The question is at which pressure the mean nearest-neighbour distance of Hf2Sn2TeS7 (Cm) comes to 2.5622 Å to within 0.0020 Å. It is answered by calculations with r2SCAN in VASP 6.6.1. The available settings are limited to 0, 2, 4 and 6 GPa, and each run uses one of these.

An initial run at 4 GPa returns 2.5377 Å. The current result is too low. It is known that pressure usually brings the atoms closer together, so the search moves to 2 GPa, where the value is 2.5491 Å.

On a linear estimate the target lies at about -0.3 GPa. Of the settings available, 0 GPa is nearest. It gives 2.5615 Å. This is within the tolerance, and the search ends.